### Finding a crystal with a chosen Young's modulus among crystals of space group Fmm2

This section records a search among 14 crystals of space group Fmm2 for one with a Young's modulus of 76.0 GPa, with a tolerance of 3.0 GPa. Candidates are calculated one after another with r2SCAN using the unnamed code.

Earlier calculations provide the formation energy of every candidate, as listed in the following table.

| candidate | formation energy (eV/atom) |
|---|---|
| Ga3InSb2As2 | −0.2960 |
| Zn3CdTe2Se2 | −0.6662 |
| K3PSe2S2 | −1.1029 |
| Na3PSe2S2 | −0.9938 |
| Si9Ge2Sn | 0.1528 |
| SiSn3 | 0.1821 |
| ZnCd3Te2Se2 | −0.6537 |
| ZnCu2SnSe2S2 | −0.5241 |
| AlGaIn2As2P2 | −0.4611 |
| Si3Sn | 0.2075 |
| ZnCu2PbSe2S2 | −0.4477 |
| TiZnCu2Se2S2 | −0.8174 |
| GaIn3Sb2As2 | −0.2908 |
| Si9GeSn2 | 0.1827 |

The choice is guided by earlier results for crystals of space group Fmm2: within that group, those with a higher formation energy mostly show a higher Young's modulus. Beginning with TiZnCu2Se2S2, the result is 59.1 GPa. Too low, so the search moves to a higher formation energy. ZnCu2SnSe2S2, at −0.5241 eV/atom, yields 76.6 GPa. This is the crystal sought, as its value is close enough to 76.0 GPa.